This section looks for the biaxial strain in the (0001) plane at which the density of states near the Fermi level of Fe2SiGe (P-6m2) is 0.81 states/eV per atom, within 0.01 states/eV per atom. All runs use PBE in VASP 6.6.1. PBEsol was used beforehand to relax the crystal structures. Calculations can be carried out only at the following settings: 0, +1, +2 and +3 %.

The search starts at +3 %, which gives 0.87 states/eV per atom. With the first run at the end of the available range and its result too high, all remaining candidates lie on one side. +1 % is tried next and gives 0.81 states/eV per atom. This meets the target of 0.81 states/eV per atom within the tolerance, and no further runs are needed after two runs.